The aim is to identify the share of Cd replaced by Zn for which Cd8TeSe3S4 (Pm) exhibits a lattice parameter c of 14.172 Å within 0.060 Å. The calculations employ PBE as implemented in the unnamed plane-wave code. The set of settings at which runs were possible comprises 0, 12.5, 50, 87.5 and 100 % and no others.

The first run, at 100 %, gives 13.246 Å. A result that is too low at the outermost setting leaves only one direction open. The subsequent run therefore used 50 %, for which the value was 13.742 Å.

A linear estimate based on the last two runs places the target near 7 %. The closest available setting is 12.5 %, which yields 14.154 Å. The value thus meets the target of 14.172 Å within the stated tolerance, and the search ends here after three runs.